In this exercise, the biaxial strain in the plane normal to [001] is varied until the volume per atom of HfO2 (fluorite) equals 10.74 Å³ within 0.03 Å³. The values are calculated with LDA using the unnamed code. Runs may be carried out at -3, -2.5, -2, -1.5, -1, -0.5, 0, +0.5, +1.5, +2, +2.5 and +3 %, and at no other settings.

The calculation at -1.5 %, our starting point, gives 10.18 Å³. We know from physics that stretching a crystal usually gives it more volume. With the present value too low, the appropriate next setting is +0.5 %, and the calculation there gives 10.51 Å³.

A linear estimate from the last two results places the target near +1.89 %. We therefore run at +2 %, the nearest setting available, and obtain 10.76 Å³. This lies within the tolerance of the target, and the search ends here after three runs.